# Screening crystals of space group Fd-3m for a target maximum zone-centre phonon frequency without LO shift

The question is which of 11 crystals of space group Fd-3m reaches a maximum zone-centre phonon frequency without LO shift of 372.55 cm⁻¹, within 30.00 cm⁻¹. We answer it by calculating one candidate after the other with r2SCAN in VASP.

The following table gives the mean atomic mass of all candidates, known before the search begins.

| candidate | mean atomic mass (u) |
|---|---|
| ZrS2 | 52 |
| SnS2 | 61 |
| CdAg | 110 |
| Nb | 93 |
| Ir | 192 |
| TiS2 | 37 |
| V2Si2O7 | 25 |
| VW | 117 |
| Sc2Si2O7 | 23 |
| HfS2 | 81 |
| MgCd | 68 |

To choose the next candidate, we use a trend seen in earlier results for crystals of space group Fd-3m: where the mean atomic mass is higher, the maximum zone-centre phonon frequency without LO shift is mostly lower.

We begin with SnS2, for which the calculation gives 322.44 cm⁻¹.

The result is below the target. We therefore try ZrS2, with a lower mean atomic mass of 52 u, and obtain 330.76 cm⁻¹.

Too low, then, and so the next candidate should have a lower mean atomic mass. We take TiS2 (37 u) and find 386.27 cm⁻¹.

This crystal meets the requirement, which completes the search.